Finding the strain along [001] under uniaxial stress at which AlAs (zinc blende) reaches a set band gap

Goal: a band gap of 1.17 eV for AlAs (zinc blende), within 0.01 eV, by adjusting the strain along [001] under uniaxial stress. All runs use PBEsol in Quantum ESPRESSO. Runs are possible at 0, +1.5, +3 and +4.5 %, and at no settings outside this list.

The run at 0 % comes first and gives 1.33 eV. Because the first run, at the end of the range, gave a value that was too high, I could only move in one direction. I chose +1.5 % and obtained 1.28 eV. Drawing a straight line through the last two points, I expect the target at about +4.8 %. The run at +4.5 %, the nearest setting, gives 1.17 eV. This result is close enough to the target of 1.17 eV, and I end the search after three runs.